# Tuning the minimum direct gap of WMoO6 (Cmm2) by strain along [001] under uniaxial stress

The strain along [001] under uniaxial stress at which WMoO6 (Cmm2) has a minimum direct gap of 1.033 eV (tolerance 0.040 eV) is determined from a series of PBEsol calculations with CP2K. Calculations are available only at -3, -1.5, 0, +1.5 and +3 %.

An initial calculation at 0 % gives 0.959 eV. The result lies below the target. To find out which way the value moves, a run at −1.5 % is made, giving 1.169 eV. Neither −1.5 % nor 0 % gives a result within the tolerance, although the target 1.033 eV lies between their results and no setting lies between them. The better of the two is 0 %, at 0.959 eV. The linear estimate for the target is about −0.5 %.